## Si5SnC6 (P3m1): setting the density by means of the pressure

To determine the pressure at which Si5SnC6 (P3m1) attains a density of 4.190 g/cm³, within 0.006 g/cm³, a series of PBEsol calculations was carried out in VASP. Calculations are available only at 0, 1.5, 3, 4.5 and 6 GPa, so the search is confined to these settings.

Starting at 4.5 GPa, the calculation gives 4.172 g/cm³. Because pressure raises the density, a result that is too low points to the side of the range where 6 GPa lies, and the run at that setting gave 4.200 g/cm³. No available setting meets the target of 4.190 g/cm³ within the tolerance. It falls between the results of the adjacent settings 4.5 GPa and 6 GPa, of which 6 GPa comes closest with 4.200 g/cm³. Linear interpolation between them places the target at roughly 5.5 GPa.